### The biaxial strain in the (0001) plane at which BAs (wurtzite) reaches a desired mean nearest-neighbour distance

We look for the biaxial strain in the (0001) plane that brings the mean nearest-neighbour distance of BAs (wurtzite) to 2.0508 Å, within 0.0040 Å, using PBE calculations in CP2K. We can compute the crystal only at -2.4, -1.2, 0, +1.2 and +2.4 %.

At +1.2 %, the calculation returns 2.1021 Å. The value so far is too high. Since stretching a crystal usually moves its atoms apart, the next run moves to 0 %, which gives 2.0823 Å. Fitting a straight line to the last two runs, we expect the target at about −1.9 %. The run at −2.4 %, the nearest setting, returns 2.0441 Å. The results at −2.4 % and 0 % enclose the target. At −1.2 %, between the two, the value is 2.0629 Å. Between −2.4 % and −1.2 %, which are adjacent settings, the result passes through 2.0508 Å somewhere, but neither setting lands close enough. −2.4 % gets nearest, at 2.0441 Å. A straight-line estimate places the crossing at about −2.0 %.